Search over biaxial strain in the (010) plane for a wanted minimum direct gap in Mg2As2O7 (C2/m)

Runs with PBEsol in Quantum ESPRESSO 7.5 are to find the biaxial strain in the (010) plane at which the minimum direct gap of Mg2As2O7 (C2/m) is 3.038 eV, within 0.010 eV. All structures had been relaxed with PBE before these calculations. Only -3, -1.5, 0, +1.5 and +3 % are available as settings.

Start at +1.5 %, giving 3.128 eV. The value is above target. One run does not show which way to go, so 0 % is tried next, giving 3.201 eV. A straight line through the last two runs reaches the target near +3.3 %. The nearest available setting is +3 %, which gives 3.044 eV. This lies within tolerance. No further runs are needed.

The table lists each run in sequence.

```
strain (%)  minimum direct gap (eV)
1.5                           3.128
0                             3.201
3                             3.044
```